**Search over thickness of a film with (11-20) faces for a chosen mean nearest-neighbour distance of NiPt (WC type)**

For NiPt (WC type) we search for the thickness of a film with (11-20) faces that gives a mean nearest-neighbour distance of 2.5678 Å within 0.0020 Å. Each run is a PET-OMat-S calculation in UPET. Calculations can be done at 5.4, 6.7, 8 and 9.4 Å, and at no other setting.

At 8 Å the result is 2.5718 Å.
We are above the target and do not yet know which way to move. So the next run is at 5.4 Å, which gives 2.4713 Å.
With the target bracketed by the runs at 5.4 Å and 8 Å, 6.7 Å is the natural next choice. It gives 2.5672 Å.
The result lies within the tolerance, and we stop the search at this point.